## Searching among crystals that contain gallium for a wanted shear modulus

Using SevenNet-0 in SevenNet, we calculate the shear modulus of one candidate at a time, looking among 12 crystals that contain gallium for one that gives 34.5 GPa within 2.0 GPa.

From earlier calculations, we already know the mean nearest-neighbour distance of each candidate. They are listed here.

```
candidate          mean nearest-neighbour distance (Å)
Y3ScGa2N6 (C2/m)                                  2.28
AlGa5As5P (P3m1)                                  2.46
Sc2Al2GaP5 (Imm2)                                 2.41
Sc2AlGaO6 (P-6m2)                                 1.95
Al2Ga5As6P (R3m)                                  2.46
GaIn2Sb2As (P3m1)                                 2.70
GaHO2 (Pnma)                                      1.41
GaIn5As5P (Cm)                                    2.56
AlGaFe2F10 (C2/m)                                 1.87
Al5GaAs2N4 (P31m)                                 2.00
AlGa2In3N6 (Cm)                                   2.02
Ga4Ni3 (C2/m)                                     2.42
```

When we look at earlier results for crystals that contain gallium, a larger mean nearest-neighbour distance tends to go with a lower shear modulus. That gives us a sensible way to choose.

Our first calculation is for Sc2Al2GaP5, with a result of 16.9 GPa. The result is below the target. Following the rule of thumb, we move to a smaller mean nearest-neighbour distance and choose Al5GaAs2N4 (2.00 Å), which gives 35.6 GPa. We are now close enough to the target of 34.5 GPa, and this crystal is the one we wanted.